Search over biaxial strain in the (0001) plane for the target maximum zone-centre phonon frequency without LO shift of InN (wurtzite)

For InN (wurtzite), the biaxial strain in the (0001) plane is varied until the maximum zone-centre phonon frequency without LO shift equals 558.5 cm⁻¹ within 1.0 cm⁻¹. Each run is a PBEsol calculation in GPAW. Only the settings -0.75, 0, +0.75 and +1.5 % can be run.

A first calculation at 0 % returns 565.4 cm⁻¹. Too high. To establish the direction, the next run is at +0.75 %, which gives 557.8 cm⁻¹.

This is within tolerance of the target, and the search ends. For reference, interpolating between runs gives about +0.681 % for exactly 558.5 cm⁻¹.